Task: find the biaxial strain in the (0001) plane at which the in-plane stress of HfTiS4 (P-3m1) reaches 3.36 GPa, within 0.40 GPa. Calculations with r2SCAN+D3(BJ) in GPAW answer this. Permitted settings for the runs are -2, -1, +1 and +2 %. Intermediate values are not available.

Starting at -1 % gives -1.92 GPa. The value is too low. Since more stretching needs more tensile stress, the next run uses +1 %, which gives 1.70 GPa. A linear estimate from the last two runs puts the target at about +1.9 %. The run at +2 %, the closest setting, gives 3.30 GPa. The target is met within the tolerance, which ends the search.

All runs are collected in the following table in the order of execution.

```json
[
  {"strain (%)": -1, "in-plane stress (GPa)": -1.92},
  {"strain (%)": 1, "in-plane stress (GPa)": 1.70},
  {"strain (%)": 2, "in-plane stress (GPa)": 3.30}
]
```